The aim is to find the biaxial strain in the (0001) plane at which the strain normal to the plane of Be (hcp) reaches -0.034 %, within 0.009 %. Calculations with PBEsol in Quantum ESPRESSO are used. Calculations are available only at -1.6, -0.8, +0.8 and +1.6 %.

At -1.6 %, the first run yields 0.086 %. Because a crystal that is stretched in a plane usually gets thinner across it, a value that is too high points to the next setting, +0.8 %. It gives -0.037 %.

This satisfies the target within tolerance, and the search ends. An interpolation between runs gives about +0.741 % for exactly -0.034 %.